# Which of the crystals that contain arsenic has the wanted minimum direct gap

Among 12 crystals that contain arsenic, I looked for one with a minimum direct gap of 0.71 eV, within 0.03 eV. I calculated the minimum direct gap with HSE06 in VASP 6.6.1, one candidate at a time. All structures come from an earlier relaxation with r2SCAN, and I used them as they were. Here are the candidates with their mean atomic mass, which I had before the search.

```
candidate   structure  mean atomic mass (u)
Na5Cd2As3      I4/mmm                  56.5
In2CuAsSe2      I-4m2                  87.7
AlInSbAs         P3m1                  84.6
B2AsN          Pmn2_1                  27.6
MgInAsSe          R3m                  73.3
Ga4As2PN          I-4                  59.2
In8As5P3           P2                  86.6
GaBAsP           Pmm2                  46.6
In5As4P           R3m                  90.5
Al3SbAsP           Cm                  51.4
GaInBAs3         Imm2                  70.0
Ga5Sb3As2        Imm2                  86.4
```

Among crystals that contain arsenic, the earlier calculations mostly pair a higher mean atomic mass with a smaller minimum direct gap. I applied this rule only to crystals that contain arsenic when choosing the next candidate.

First I calculated B2AsN and got 0.83 eV.

To bring the value down, I turned to a crystal with a higher mean atomic mass. That was GaBAsP, at 46.6 u, which gave 1.11 eV.

With GaBAsP the value moved away from the target, which the rule of thumb did not predict. The mean atomic mass is not the whole story, and I continued. Since the result was too high, the next candidate needed a higher mean atomic mass. I chose GaInBAs3, with 70.0 u, and got 0.76 eV.

A straight line through the last two results puts the target at a mean atomic mass of about 73.3 u. Of the candidates left, MgInAsSe comes nearest with 73.3 u, and it gave 1.32 eV.

The result for MgInAsSe moved away from the target, against the rule of thumb, so the mean atomic mass is not all that counts here. I carried on with the search regardless. To bring the value down, I turned to a crystal with a higher mean atomic mass. That was In5As4P, at 90.5 u, which gave 0.53 eV.

A linear estimate from the last two results points to a mean atomic mass of about 86.6 u. Among those left, In8As5P3 with 86.6 u comes closest, and its result was 0.73 eV.

With this result within the tolerance, the search is over after six runs, and this is the crystal I was after.